Finding the share of Zn replaced by Cd that gives ZnS (zinc blende) a target Poisson's ratio

The task is to find the share of Zn replaced by Cd at which ZnS (zinc blende) has a Poisson's ratio of 0.348, to within 0.003. The calculations use PBEsol in VASP. Keep in mind that runs are possible only at 0, 25, 50, 75 and 100 %.

Our first calculation is at 50 %. It gives 0.343. Too low. With only one point we do not yet know which way to move, so we run at 100 % and get 0.372.

The target is bracketed by 50 % and 100 %. A run at 75 %, between the two, gives 0.357. Between 50 % and 75 % there is no further setting to try, and neither of them comes within the tolerance of the target, even though 0.348 lies between their results. The closer one is 50 %, giving 0.343. Drawing a straight line between the two results, the target is reached at about 59 %.